Goal: find among 12 crystals that contain gallium one with an effective electron mass of 0.338 mₑ within 0.010 mₑ. Candidates are calculated one after another using LDA in SIESTA. Structures come from an earlier relaxation with r2SCAN. The following table gives the minimum direct gap of each candidate. All values come from earlier calculations.

| candidate | minimum direct gap (eV) |
|---|---|
| ScGa2In3N6 (C2) | 1.3 |
| GaInTeS2 (Imm2) | 1.7 |
| AlGa2InO6 (Cm) | 2.0 |
| AlGa2BN4 (Pm) | 3.1 |
| SrGa2Se4 (Cccm) | 1.9 |
| Ga6As5P (P3m1) | 0.5 |
| GaAlN2 (Cm) | 3.1 |
| AlGaInP3 (P6_3mc) | 0.9 |
| AlGa4In3P8 (Pm) | 1.0 |
| ScAlGa2N4 (Pm) | 2.9 |
| NaGaHg2Se3S (Cm) | 0.4 |
| Ga5InN6 (P3m1) | 0.8 |

Guide for this search: among crystals that contain gallium, those with a larger minimum direct gap mostly have a larger effective electron mass. This comes from earlier results.

Starting candidate: AlGa4In3P8, with 0.112 mₑ. The result is below the target. AlGa2BN4 has a larger minimum direct gap (3.1 eV) and is tried next. It gives 0.337 mₑ. This crystal fits. The search is complete after two runs.